At which thickness of a film with (100) faces does the mean nearest-neighbour distance of Hf4CN (Cmmm) come to 2.2336 Å, give or take 0.0007 Å? We answer this with PBE runs in VASP. The available settings are limited to 3.8, 7.6, 11.4 and 15.2 Å, and the answer must be sought among these.

We started at 11.4 Å and got 2.2352 Å. Too high so far. To see which direction helps, a second run at 7.6 Å: 2.2334 Å. That matches 2.2336 Å within the tolerance. Search finished.